Question: which of these 11 crystals that contain vanadium reaches a formation energy of -0.32 eV/atom, within 0.02 eV/atom? I answer it by calculating candidates one by one with PBE in VASP 6.6.1.

I use the known mean atomic mass of the candidates, given in the following table.

```
candidate  structure  mean atomic mass (u)
HoV2Fe10        Immm                    63
V2SiGe          Pmmm                    51
Nb3V3Ru2         R3m                    79
V6Ga16Pt7      Fm-3m                    96
VFeCoSi        F-43m                    48
V3MoO8            Cm                    31
ZrVMo2          P2/m                    84
VIrSb           Pbca                   122
Zr2TiVC4        Pmmm                    41
V6FePt          Pm-3                    70
TaVCr2Co2       Amm2                    76
```

In earlier results for crystals that contain vanadium, the formation energy is mostly higher when the mean atomic mass is higher. This tells me which candidate to try.

1. First I calculate TaVCr2Co2: -0.11 eV/atom.
2. The result is above the target. Next I try V6FePt, whose mean atomic mass is lower (70 u), and obtain -0.31 eV/atom.

With this I have found the crystal for the target of -0.32 eV/atom after two runs.